### Which pressure gives Pd2Ru3Si3Ge2 (Cmmm) the wanted mean nearest-neighbour distance

I looked for the pressure at which the mean nearest-neighbour distance of Pd2Ru3Si3Ge2 (Cmmm) comes to 2.5651 Å, within 0.0007 Å, using r2SCAN in the unnamed plane-wave code. Runs are possible only at 0, 1.5, 3 and 4.5 GPa.

Run one, at 0 GPa: 2.5705 Å. The value so far is too high. Since pressure usually brings the atoms closer together, the next run was 3 GPa, which gave 2.5604 Å. A straight line through the last two runs reaches the target at about 1.6 GPa. The nearest available setting is 1.5 GPa, which gives 2.5654 Å. This lies within the tolerance of the target, which ends the search.